### Finding the biaxial strain in the (110) plane for a target volume per atom in GaInSe2 (I4/mcm)

The goal is the biaxial strain in the (110) plane at which GaInSe2 (I4/mcm) has a volume per atom of 26.52 Å³, to within 0.05 Å³. Runs use r2SCAN in VASP. Only the settings -1.5, -0.75, 0, +0.75 and +1.5 % are available for runs.

A first run at 0 % yields 26.09 Å³.

The current result is too low, and stretching a crystal usually gives it more volume. The search therefore moves to +0.75 % and obtains 26.31 Å³.

A linear estimate from the last two points puts the target near +1.47 %. We run at +1.5 %, the closest setting, and get 26.55 Å³.

This matches the target of 26.52 Å³ within tolerance. The search stops after three runs.

For reference, the runs described above are listed here in order of execution.

| strain (%) | volume per atom (Å³) |
|---|---|
| 0 | 26.09 |
| 0.75 | 26.31 |
| 1.5 | 26.55 |